On the biaxial strain in the (0001) plane required for a prescribed in-plane stress of Y2GaInO6 (P-6m2)

Using VASP 6.6.1 at the PBEsol level, we search for the biaxial strain in the (0001) plane at which the in-plane stress of Y2GaInO6 (P-6m2) equals -2.31 GPa within 0.50 GPa. Calculations could be carried out only at -2, -1, +1 and +2 %.

The search starts at -2 % and returns -5.04 GPa.

The value obtained so far is too low. Since more stretching needs more tensile stress, the next run used -1 %, which gave -2.37 GPa.

The result agrees with the target of -2.31 GPa within the tolerance, which concludes the search.